At which share of As replaced by N does the transverse speed of sound of GaAs (zinc blende) reach 2.665 km/s, within 0.070 km/s? Calculations with PET-OMAD-S in UPET 0.3.1 answer this. The calculations are limited to 0, 25, 50, 75 and 100 %.

First result: 3.372 km/s, at 75 %.

The value is too high. With only one point, the direction is unclear, so we try 25 %, which gives 2.869 km/s.

A straight line through the last two runs reaches the target near 5 %. The nearest available setting, 0 %, gives 2.664 km/s.

That matches 2.665 km/s within tolerance, so the search stops here, after three runs.